Among 8 crystals that contain sulfur, a crystal with a band gap of 0.5 eV, within 0.1 eV, is sought. Each candidate is calculated in turn with optB88-vdW using SIESTA 5.4.2. Prior to these calculations, the structures were relaxed with r2SCAN. Known values of mean atomic mass for all candidates are given below.

\begin{tabular}{lr}
\hline
candidate & mean atomic mass (u) \\
\hline
MgCdHg2SeS3 (Pm) & 89.1 \\
ZnAlGaS4 (I-4) & 41.5 \\
ZnS (wurtzite) & 48.7 \\
Mg3CdSeS3 (Amm2) & 45.1 \\
CuPtAsS2 (Cmc2\_1) & 79.5 \\
Hg3TeSeS (Imm2) & 140.1 \\
HfSO (P2\_13) & 75.5 \\
AlGaIn2S5O (Cm) & 50.3 \\
\hline
\end{tabular}

Earlier results for crystals that contain sulfur show that a higher mean atomic mass mostly comes with a smaller band gap. This trend guides the choice of candidates. First, ZnS is calculated. Its band gap is 2.4 eV. With the result too high, the search turns to a higher mean atomic mass. MgCdHg2SeS3, with 89.1 u, gives 0.5 eV. The search ends here, since this crystal meets the target within the tolerance.